So we have 14 crystals that contain magnesium to pick from. Target elastic constant C11: 103.91 GPa, tolerance 4.00 GPa. Calculations are EAM in LAMMPS 22 Jul 2025, one crystal at a time. Each candidate has a known volume per atom from earlier calculations. They are listed below.

```
candidate   structure  volume per atom (Å³)
Mg3Au8Pd        P-4m2                18.302
MgZr2Ti        P4/mmm                21.149
MgZr3      Cu3Au type                22.517
MgAuPd6        P4/mmm                15.677
MgAu        CsCl type                19.085
MgAg        CsCl type                19.669
MgPb3      Cu3Au type                27.887
MgPd2Pt5       I4/mmm                15.201
Mg7Ti           Fm-3m                21.719
Mg7Zr           Fm-3m                21.901
MgAg3      Cu3Au type                18.171
Mg7Ta           Fm-3m                21.874
Mg2Cu3Au         R-3m                16.115
MgAu3      Cu3Au type                17.598
```

In crystals that contain magnesium, earlier results link the two the other way round. A larger volume per atom mostly means a lower elastic constant C11. We let that steer the choice.

1. Let's begin with MgZr2Ti. We get 167.64 GPa.
2. The value is too high, so we move to a larger volume per atom. We take MgZr3 (22.517 Å³) and get 128.10 GPa.
3. That's above the target. We go for a larger volume per atom: MgPb3, with 27.887 Å³. Result: 55.27 GPa.

That was three runs in total. Put the results next to the search rule and we get a window for the volume per atom, from 22.517 Å³ to 27.887 Å³. None of the untried crystals fits in that window. The nearest value we saw was for MgZr3: 128.10 GPa.